The volume per atom of RuWO4 (Cmmm) is to be brought to 10.334 Å³, within 0.020 Å³, by choosing the biaxial strain in the (100) plane. The calculations use Quantum ESPRESSO 7.5 with PBEsol. Calculations can be done at -2.25, -1.5, -0.75 and 0 % and at no other setting.

A first calculation at 0 % yields 10.732 Å³. It is known that stretching a crystal usually gives it more volume. With the current value too high, the search continues at -1.5 %, which yields 10.470 Å³. A straight line through the two latest results crosses the target near -2.28 %. The closest available setting is -2.25 %, and it yields 10.340 Å³. The result lies close enough to 10.334 Å³, so the search stops after three runs.